Which of 10 crystals that contain sodium has an effective hole mass of 4.244 mₑ, within 0.080 mₑ? To find out, we calculate the effective hole mass with PBE in Quantum ESPRESSO, one candidate at a time. For the geometry, an earlier relaxation with PBEsol was used. Previous calculations provide a starting point: the band gap of each candidate, shown here.

| candidate | band gap (eV) |
|---|---|
| NaAg3I4 (P-43m) | 1.81 |
| NaLiS2 (P3m1) | 1.19 |
| NaLiAl2Se4 (C222_1) | 2.62 |
| Na3PSe2S2 (P2_1) | 1.50 |
| NaLiAl2S4 (C222_1) | 3.55 |
| Na4IBr3O12 (R3) | 4.20 |
| Na2IBrO6 (P2_1) | 3.94 |
| RbNaLi2Se4 (P-6m2) | 0.67 |
| NaLiAl2O4 (C222_1) | 4.20 |
| NaLiSe2 (P6_3/mmc) | 0.39 |

Previous results give us a rule of thumb for crystals that contain sodium. When their band gap is larger, their effective hole mass is mostly larger too, and this guides the choice.

We start with Na3PSe2S2, which comes out at 0.849 mₑ.

That is too low, so the next pick has a larger band gap: Na4IBr3O12, at 4.20 eV. It gives 4.250 mₑ.

With this result, the search is over: this is the crystal we wanted, found after two runs.